### KInPd (half-Heusler): finding the pressure that gives the wanted volume per atom

Goal for KInPd (half-Heusler): find the pressure that gives a volume per atom of 27.181 Å³, to within 0.100 Å³. Runs are done in the chgnet package at the CHGNet 0.3.0 level. We can set up runs at 0, 1.5, 3 and 4.5 GPa and at no other setting.

Beginning with 0 GPa, the value comes out at 28.314 Å³. Current value too high. As pressure lowers the volume per atom, 3 GPa is the setting to try now. It gives 26.328 Å³. Drawing a straight line through the two latest results points to roughly 1.7 GPa. At 1.5 GPa, the nearest setting, the value is 27.237 Å³. This meets the target of 27.181 Å³. Search ends.